The goal is a band gap of 2.525 eV, within 0.090 eV, among 9 crystals of space group Pm. The candidates are calculated one by one with optB88-vdW in VASP 6.6.1. These calculations start from structures that had already been relaxed with PBE.

We already have the mean atomic mass for all candidates, and it is listed here.

```
candidate    mean atomic mass (u)
Ti4NiPt3Si8                    66
TaVO5                          45
Pt4Si3Ge                      117
Si4GeSnN8                      30
Si3Ge2SnN8                     33
Cr3WO8                         39
Si7Ge                          34
Ge4SeS3                        58
Si4GeSnAs8                     65
```

Earlier results for crystals of space group Pm show that those with a higher mean atomic mass mostly have a smaller band gap, and this guides which candidate to try next.

Starting with Cr3WO8, the band gap is 0.000 eV.

Because the result is too low, we choose Si4GeSnN8 next, whose mean atomic mass of 30 u is lower. Its value is 2.587 eV.

Since the result agrees with the target value, 2.525 eV, within the tolerance, this is the crystal we wanted.